The aim of this search is to identify, among 15 crystals that contain zinc, one whose band gap equals 0.52 eV to within 0.10 eV. Each candidate was calculated individually with VASP at the r2SCAN level. All calculations used structures that had been relaxed beforehand with LDA.

Known values of mean atomic mass for the candidates are collected in the table below.

```
candidate           mean atomic mass (u)
ZnSiP2 (I-42d)                        39
ZnCd2SeS2 (Cm)                        72
ZnTe (zinc blende)                    96
TiZnTeO6 (Cm)                         37
Mg3ZnCd4S8 (Pm)                       53
MgZn4S5 (R3m)                         45
SrZn2Ag2 (I4/mmm)                     87
ZnPtSi2 (P-3m1)                       79
Zn4Si3GeSb8 (P-4)                     87
MgZnO2 (C2/m)                         30
HfZn6W (P4/mmm)                       94
MgZn3CdS5 (R3m)                       49
La2ZnAg4Pb (R-3m)                    123
ZnHgSe2 (P-4m2)                      106
Zn4CdSe2S3 (R3m)                      63
```

Earlier results for crystals that contain zinc show that those with a higher mean atomic mass mostly have a smaller band gap, and this trend was used to guide the choice of candidates.

The first calculation, for Zn4CdSe2S3, yields a band gap of 1.97 eV.

This is too high, so a crystal with a higher mean atomic mass was chosen next: ZnTe, with a mean atomic mass of 96 u. It gives 2.16 eV.

The result for ZnTe moved away from the target, contrary to the rule of thumb, so the mean atomic mass is evidently not the only factor. As the result exceeds the target, we turned to La2ZnAg4Pb, whose mean atomic mass is higher (123 u). The calculated value is 0.00 eV.

A linear estimate from the two most recent results places the target near a mean atomic mass of 116 u. The nearest remaining candidate is ZnHgSe2, with 106 u, which yields 0.47 eV.

This crystal is therefore the one sought, and the search ends here.